## The density of BaTe3 (P-42_1m) as a function of share of Te replaced by S

To establish the share of Te replaced by S that gives BaTe3 (P-42_1m) a density of 4.73 g/cm³, within 0.10 g/cm³, a series of PBEsol calculations is run in GPAW 26.7.0. Calculations are available only at 0, 33.3, 66.7, 83.3 and 100 %.

At 66.7 %, the starting point, the calculation gives 5.32 g/cm³.

The value is higher than the target. To establish which way to proceed, a second calculation is performed at 100 %, which yields 4.06 g/cm³.

A linear estimate from the last two runs places the target at about 82 %. The run is made at 83.3 %, the nearest available setting, and gives 4.69 g/cm³.

This is within the tolerance of the target, and the search ends here.